Our aim is to find the biaxial strain in the (0001) plane at which AlN (wurtzite) has a Young's modulus of 287.2 GPa, within 1.0 GPa. To this end we carry out a series of PBEsol calculations in Quantum ESPRESSO. Here the choice is limited: a run can be performed at -2, -1, 0, +1 and +2 %, and at no other setting.

We begin at 0 %, where the calculation yields 301.0 GPa. This is too high, and a single run does not tell us which way to move, so we make a second run at +1 %. It gives 294.5 GPa. If we draw a straight line through the last two results, it meets the target at roughly +2.1 %. We therefore run at +2 %, the closest setting available, and obtain 286.9 GPa. The result therefore lies close enough to the target of 287.2 GPa, and we stop after three runs.